The question for Hf4Co4Ge7 (I4/mmm) is at which biaxial strain in the (001) plane its volume per atom reaches 15.03 Å³, within 0.02 Å³. We are answering it with PBE calculations in the unnamed plane-wave code. Only -1, -0.5, 0, +0.5 and +1 % are open to us as settings for the runs.

Starting from -1 %, we get 14.91 Å³. Our current value is too low, and stretching a crystal usually gives it more volume. That tells us which side to search, so the next setting was -0.5 %, giving 15.02 Å³. That is within the tolerance, so the search ends here after two runs.